# Progress on screening crystals of four elements by effective hole mass

The task is to pick out, from 8 crystals of four elements, one with an effective hole mass of 0.139 mₑ within 0.020 mₑ. The candidates are calculated singly with PBE in the unnamed plane-wave code. We already have the minimum direct gap for all candidates from earlier work, as follows.

```
candidate,structure,minimum direct gap (eV)
Ca2TaBiO6,I4/m,2.549
Al4SbAsP2,R3m,0.611
Pb4Te2SeS,Pmm2,0.476
Be3CdTe2S2,R3m,1.380
InBiTeS2,Imm2,1.425
AlGa4In3N8,Pm,0.629
Al2Ga2AsP3,Fmm2,1.589
CaTiSO2,P3m1,1.929
```

Among crystals of four elements, a larger minimum direct gap has mostly gone with a larger effective hole mass in earlier results, so that is our guide here. First up is AlGa4In3N8, with an effective hole mass of 0.227 mₑ. To bring the value down to the target, we chose a crystal with a smaller minimum direct gap, namely Pb4Te2SeS at 0.476 eV. The result is 0.127 mₑ. With that, we have found the crystal we wanted, and no further candidates need checking.